For NiSnPF (P4/mmm), which pressure gives a density of states near the Fermi level of 0.938 states/eV per atom? Within 0.010 states/eV per atom is close enough. Calculations with TPSS in VASP 6.6.1 will tell. Structural relaxation was done first, with PBE, not with the method used for the values here. Only a fixed set of settings is allowed: 0, 4, 8 and 12 GPa.

The first run is at 0 GPa. It gives 1.023 states/eV per atom.

Starting at an extreme setting gave a value that was too high. Only one direction is now open. The next run uses 8 GPa and returns 0.869 states/eV per atom.

A straight line through the last two runs reaches the target at about 4.4 GPa. The nearest setting available is 4 GPa. It gives 0.933 states/eV per atom.

This is within the tolerance, so the search ends.